Looking through crystals that contain scandium for a target effective hole mass

The question was which of 9 crystals that contain scandium comes to an effective hole mass of 2.28 mₑ, within 0.06 mₑ. I calculated the effective hole mass one candidate at a time with PBE in the unnamed code.

Each candidate's band gap was already available from earlier calculations, and the table below lists them.

| candidate | structure | band gap (eV) |
|---|---|---|
| Sc3GaN4 | R-3m | 0.55 |
| ScSbTeS2 | Imm2 | 0.57 |
| ScTlTeSe | R3m | 0.46 |
| ScZn2Ga3O8 | R-3m | 2.42 |
| Sc2TaNbO8 | C2 | 3.34 |
| LaSc2GaO6 | R3 | 4.30 |
| ScAlBi2O6 | P-6m2 | 1.29 |
| Sc3GaN4 | P-43m | 1.94 |
| ScInGe2O7 | C2 | 2.76 |

In earlier results for crystals that contain scandium, the ones with a larger band gap mostly have a larger effective hole mass too, so I picked candidates with that in mind.

1. The first candidate was ScZn2Ga3O8, with an effective hole mass of 1.56 mₑ.
2. Since the result was below the target, I moved to Sc2TaNbO8, with a larger band gap of 3.34 eV, and got 2.26 mₑ.

That matches 2.28 mₑ, so this crystal is the one the search was after.